Search among crystals of three elements for a given minimum direct gap

This search looked for a crystal among 14 crystals of three elements whose minimum direct gap came to 0.86 eV within 0.10 eV, calculating each candidate in turn with PBEsol in GPAW.

The table below gave the known mean atomic mass of each candidate.

| candidate | structure | mean atomic mass (u) |
|---|---|---|
| VGaC2 | R3m | 36 |
| CuAuI2 | R3m | 129 |
| Ga3AlAs4 | I-42m | 67 |
| WPbO5 | I4mm | 67 |
| HfSnS4 | P2_1 | 71 |
| Mg2ZnS3 | P-3m1 | 35 |
| SrSnO2 | R3m | 60 |
| Pb2SeS | P4/nmm | 131 |
| CsBiS2 | R-3m | 102 |
| Ge2SnO4 | Pbam | 47 |
| TaAlO4 | Pbcn | 45 |
| CsGeBr3 | R3m | 89 |
| Na4SnS4 | P-42_1c | 38 |
| KClO4 | Pnma | 23 |

Since earlier results for crystals of three elements had mostly paired a higher mean atomic mass with a smaller minimum direct gap, this relation was used to pick the next candidate.

The first candidate was VGaC2, with a minimum direct gap of 1.39 eV. The value lay above the target. Ge2SnO4, with a higher mean atomic mass of 47 u, was calculated next and gave 1.92 eV. Against the rule of thumb, the result for Ge2SnO4 lay further from the target than before. The mean atomic mass thus did not account for everything, and the search proceeded. Since the value was above the target, the search moved to a higher mean atomic mass with HfSnS4, at 71 u, which gave 0.85 eV. HfSnS4 gave 0.85 eV, which met the target of 0.86 eV, and the search ended after three runs.